This entry searches 12 films with (110) faces that contain phosphorus for a surface energy of 0.870 J/m², within 0.060 J/m². Each candidate is calculated in turn with PET-OMat-S in UPET 0.3.1.

The mean nearest-neighbour distances of the candidates come from earlier calculations. They are as follows.

| candidate | crystal structure | film | mean nearest-neighbour distance (Å) |
|---|---|---|---|
| Au2PbP2(110) | Cmcm | 12.7 Å | 2.42 |
| In3AsP2(110) | P4mm | 11.3 Å | 2.58 |
| WP(110) | I4_1md | 6.8 Å | 2.38 |
| InP(110) | zinc blende | 12.5 Å | 2.56 |
| K3GaP2(110) | C2/c | 7.3 Å | 2.69 |
| IrGeP(110) | Pmn2_1 | 10.1 Å | 2.34 |
| GaAlP2(110) | I-42d | 5.8 Å | 2.35 |
| LaB5P(110) | P4mm | 5.9 Å | 1.85 |
| LaIrP(110) | I4_1md | 7.3 Å | 2.55 |
| GaInP2(110) | I-42d | 6.0 Å | 2.41 |
| ScP(110) | rock salt | 3.7 Å | 2.50 |
| Al2AsP(110) | Pmn2_1 | 13.6 Å | 2.38 |

Earlier data on films with (110) faces that contain phosphorus link the mean nearest-neighbour distance to the surface energy. A larger mean nearest-neighbour distance there mostly means a lower surface energy. This directs the search.

Starting with Au2PbP2(110) gives 0.277 J/m². This is too low. A crystal with a smaller mean nearest-neighbour distance is next: IrGeP(110), with 2.34 Å. It gives 1.084 J/m². Linear estimate from the last two results: mean nearest-neighbour distance of about 2.36 Å. Nearest remaining candidate: GaAlP2(110), at 2.35 Å. Result: 0.864 J/m². The crystal meets the target. No further candidates are needed.